### Selecting among films with (10-10) faces by surface energy

The goal is a surface energy of 0.84 J/m², within 0.05 J/m², and the candidates are 9 films with (10-10) faces. Calculations with PBEsol in VASP 6.6.1 are done for one candidate at a time. The following table gives the mean nearest-neighbour distance of the candidates, based on earlier calculations.

```
candidate          crystal structure    film  mean nearest-neighbour distance (Å)
VMoN2(10-10)                   P-3m1   9.6 Å                               2.0233
NiPd(10-10)                    P-3m1   9.2 Å                               2.4566
Al6SbAs5(10-10)                 P31m  12.2 Å                               2.4543
ScAl2GaO6(10-10)               P-3m1   5.4 Å                               1.8538
Al(10-10)                        hcp   4.9 Å                               2.7329
MgAl(10-10)                     R-3m   6.1 Å                               2.8542
TiC(10-10)                  P6_3/mmc   9.3 Å                               2.0356
LiSbTe2(10-10)                 P-3m1   7.4 Å                               2.8436
La2CdPd4Pb(10-10)              P-3m1   8.1 Å                               2.7643
```

Since earlier results for films with (10-10) faces mostly pair a larger mean nearest-neighbour distance with a lower surface energy, the mean nearest-neighbour distance of each candidate serves as a guide to its surface energy. The first candidate is VMoN2(10-10), and its surface energy comes out at 2.37 J/m². Since the value is too high, the next choice is MgAl(10-10), with a larger mean nearest-neighbour distance of 2.8542 Å. The result is 0.86 J/m². This crystal meets the requirement, and the search ends here.